# Finding the biaxial strain in the (100) plane that gives BiSbTe2S (Cm) the volume per atom we want

Which biaxial strain in the (100) plane gives BiSbTe2S (Cm) a volume per atom of 29.9 Å³, to within 0.1 Å³? We find out by calculating with PBE+D3(BJ) in VASP. The runs are limited to -1.6, -0.8, 0, +0.8 and +1.6 %, and nothing in between.

We begin with 0 %, which gives 29.6 Å³.

Right now we are too low. Here the physics helps: stretching a crystal usually gives it more volume. That points us to +0.8 %, which gives 29.9 Å³.

We are within the tolerance now, so we can stop. In total it takes two runs.